The volume per atom of GaAs (wurtzite) should come to 23.96 Å³, within 0.10 Å³. I search over the biaxial strain in the (11-20) plane, with HSE06 in VASP. Only -3, -1.5, 0, +1.5 and +3 % can be computed, so I stay with those.

At 0 % the result is 22.86 Å³. I need to correct a value that is too low. Given that stretching a crystal usually gives it more volume, the setting to try is +3 %. It yields 23.93 Å³. This result is within the tolerance, so no further runs are needed.